**The biaxial strain in its plane at which VClO (single layer) reaches a target density of states near the Fermi level**

The task: find the biaxial strain in its plane at which VClO (single layer) has a density of states near the Fermi level of 0.91 states/eV per atom, to within 0.01 states/eV per atom. We compute with LDA in SIESTA. Runs are possible at 0, +1.2, +2.4 and +4.8 %, and at no other setting.

The search begins at +4.8 %, which gives 0.80 states/eV per atom. Since the first run sits at the end of the range and falls short, the next step goes the only way left. We try +2.4 % and obtain 0.83 states/eV per atom. We continue in the same direction to +1.2 % and get 0.85 states/eV per atom. Still short of the target, we step further to 0 %, which returns 0.91 states/eV per atom. We accept this result, since it falls within the tolerance around the target 0.91 states/eV per atom. The search ends after four runs.